**Which biaxial strain in the (0001) plane gives InGe2SbTe5 (P3m1) the strain normal to the plane I want**

The question here is which biaxial strain in the (0001) plane gives InGe2SbTe5 (P3m1) a strain normal to the plane of 3.180 %, within 0.300 %. I calculated it with rVV10 in the unnamed code. Runs are possible at -2.4, -1.2, +1.2 and +2.4 % and at no other settings.

Starting at +2.4 %, I get -3.018 %. The result so far is too low. Since a crystal that is stretched in a plane usually gets thinner across it, I moved to +1.2 %, which gives -1.528 %. From a linear estimate over the last two runs, the target should be near -2.6 %. The nearest setting I can use is -2.4 %: 3.071 %. That is close enough to 3.180 %, so I ended the search here.

I have put every run from the steps above into the following table, in the order they were made.

| strain (%) | normal strain (%) |
|---|---|
| 2.4 | -3.018 |
| 1.2 | -1.528 |
| -2.4 | 3.071 |